At which share of N replaced by P does the density of BN (Fmm2) come to 2.077 g/cm³, within 0.010 g/cm³? This was answered with r2SCAN+rVV10 calculations in VASP 6.6.1. Runs were possible only at 0, 25, 50, 75 and 100 %.

A first calculation at 50 % returned 2.233 g/cm³.

One run above the target left the direction open, so the next was made at 25 %. It gave 2.237 g/cm³.

The direction was wrong, so the search turned to 75 %, which gave 2.136 g/cm³.

The last step went the right way but not far enough, so the next run was at 100 %. It gave 2.080 g/cm³.

That met the target of 2.077 g/cm³ within the tolerance, which closed the search.